# Finding the strain along [100] under uniaxial stress that gives Si2GeO6 (C2) a chosen density

We want the density of Si2GeO6 (C2) to come to 3.066 g/cm³, give or take 0.005 g/cm³, by changing the strain along [100] under uniaxial stress. Each run is a calculation with PET-OMat-S in UPET 0.3.1. Only the following settings are available for runs: -2.4, -1.2, 0, +1.2 and +2.4 %.

The first run, at -2.4 %, gives 3.091 g/cm³.
At this stage the value is too high. Physics helps with the next step: stretching a crystal usually lowers its density. We therefore choose -1.2 %, which gives 3.065 g/cm³.
The value falls within the tolerance, so no further runs are needed. In all, the search took two runs.
For the exact value of 3.066 g/cm³, interpolation between the runs gives a setting of about -1.25 %.